Picking a crystal by its formation energy from crystals that contain manganese

Among 9 crystals that contain manganese, which reaches a formation energy of −0.5816 eV/atom to within 0.0500 eV/atom? VASP calculations with rev-vdW-DF2, one candidate at a time, will tell.

Already available for every candidate is its mean atomic mass:

```
candidate    structure  mean atomic mass (u)
MnSnBr2O2         Pmm2                  60.9
MnSbSe3           C2/m                  82.7
MnSeS             P2/m                  55.3
Mn3Te4            R-3m                  96.5
MnWP2Br2         P-6m2                  76.8
Mn2Ge2O5         P-3m1                  37.2
Mn2As3P2Cl3       P31m                  50.3
MnAsTe3           C2/m                 102.5
MnNiAs2S6           C2                  45.6
```

The mean atomic mass serves as a guide here, since earlier results for crystals that contain manganese show that a higher mean atomic mass mostly comes with a higher formation energy. The calculation for MnWP2Br2, the first candidate, yields −0.3244 eV/atom. Since that is too high, MnSeS, with a lower mean atomic mass of 55.3 u, is next. Result: −0.5745 eV/atom. This crystal matches the target value −0.5816 eV/atom, so the search stops after two runs.